Biaxial strain in the (010) plane as a control on the minimum direct gap of ZrTiO4 (Pmn2_1)

This search targets a minimum direct gap of 3.28 eV, within 0.02 eV, for ZrTiO4 (Pmn2_1). The variable is the biaxial strain in the (010) plane, and PBEsol calculations in VASP supply each value. Only the settings -1.6, -0.8, 0, +0.8 and +1.6 % enter the calculations, so the answer must come from among them.

Starting at −1.6 %, we find 3.79 eV. With the first run at the edge of the range and its value too high, every remaining candidate lies on one side. The search turns to −0.8 % and obtains 3.41 eV.

A further step in the same direction, to 0 %, follows and gives 3.37 eV. Drawing a straight line through the two latest results puts the target near +1.80 %. At +1.6 %, the closest setting on offer, the result is 3.29 eV. This meets the target of 3.28 eV within the tolerance, so no further runs are needed.